The question was at which strain along [100] under uniaxial stress the volume per atom of GaCuAg5Sn (Pmm2) comes to 17.686 Å³, within 0.006 Å³. I answered it by calculations with PBE in VASP. The calculations can only be carried out at -0.75, 0, +0.75 and +1.5 %, so the answer is limited to these settings.

The starting point was 0 %, where the result was 17.718 Å³. With the result too high, I relied on the fact that stretching a crystal usually gives it more volume. That points towards −0.75 %, which gave 17.684 Å³. With this result the target is met within the tolerance, after two runs.